Target: a mean nearest-neighbour distance of 2.59 Å, within 0.01 Å, for LaN (rock salt). Setting varied: biaxial strain in the (001) plane. Method: MACE-MPA-0 in MACE 0.3.16. No setting other than 0, +1, +2 and +3 % can be run.

Run one, at 0 %: 2.65 Å. An extreme setting was tried first and returned a value above the target. The search continues on the one side left, with +1 %, which gives 2.63 Å. A straight line through the last two runs reaches the target at about +3.0 %. The nearest available setting, +3 %, gives 2.59 Å. The value falls within the tolerance, and no further runs are needed.